This search asks which of 15 crystals of three elements has a minimum direct gap of 8.7 eV to within 0.1 eV. Candidates are calculated one by one with HSE06, using VASP 6.6.1. We took the structures as relaxed with r2SCAN and did not relax them again. Each candidate's mean atomic mass is available in advance, as listed below.

```
candidate,structure,mean atomic mass (u)
TiRuO3,R3c,39.39
YAgSe2,P3m1,88.68
Al3As2N,I-4m2,40.80
Mg3ZnSe4,P-43m,56.77
Hf3GeO8,Immm,61.34
NaScF4,R-3m,23.99
ZrTi2O6,Immm,31.44
Tl3AsO3,R3m,105.15
GaIn3As4,P3m1,89.23
GaSb3N4,P3m1,61.38
Ca5Se4S,Immm,54.83
NbAlO4,I-4m2,30.65
InAuS2,I-42d,93.98
GaIn5N6,P3m1,60.66
KMgSb,P4/nmm,61.72
```

In earlier results for crystals of three elements, a higher mean atomic mass usually came with a smaller minimum direct gap. The search makes use of this. First we calculate GaSb3N4 and obtain 1.3 eV. Too low, so we pick a lower mean atomic mass. For NaScF4, with 23.99 u, we get 8.7 eV. This crystal is the one we were looking for.